A series of PBE calculations with VASP 6.6.1 was used to identify the pressure at which the lattice parameter a of HfO2 (fluorite) comes to 5.000 Å, within 0.004 Å. Calculations are available only at the following settings: 0, 4, 8 and 12 GPa.

The first run, at 8 GPa, gives 5.022 Å.

Because pressure usually shortens the lattice parameters, a value that is too high indicates on which side the target lies. The next run was therefore made at 12 GPa and yielded 5.000 Å.

The tolerance is thus satisfied, and the search terminates after two runs.